Using PBE in Quantum ESPRESSO 7.5, we look for the share of Al replaced by Ga that brings the lattice parameter c of ScAl2InO6 (R3) to 13.44 Å, within 0.03 Å. The runs are restricted to 0, 25, 50, 75 and 100 %. No other settings can be used.

We start at 25 %, which gives 13.60 Å. Too high, then, and with one run there is no telling which direction helps. A run at 50 % follows and yields 13.74 Å. Since the last step took the result further from the target, we go the other way to 0 %. The result is 13.45 Å. That is within the tolerance, and the search is complete.